The question addressed here is which biaxial strain in the (001) plane gives ScInN2 (C2/m) a minimum direct gap of 1.041 eV, to within 0.020 eV. Runs are carried out with PBE in CP2K. The geometries used here are not relaxed with the same method as the properties. They come from an earlier relaxation with PBEsol. Calculations can be run only at the following settings: 0, +1, +2 and +3 %.

A first calculation at 0 % returns 1.413 eV. The first run was made at one end of the range of settings, and its value came out too high. Only settings on one side of it therefore remain, so +2 % was run next, giving 1.140 eV.

A straight line through the last two runs reaches the target at about +2.7 %. The nearest available setting is +3 %, which gives 1.027 eV. With this the target of 1.041 eV is met to within tolerance, and no further runs are needed.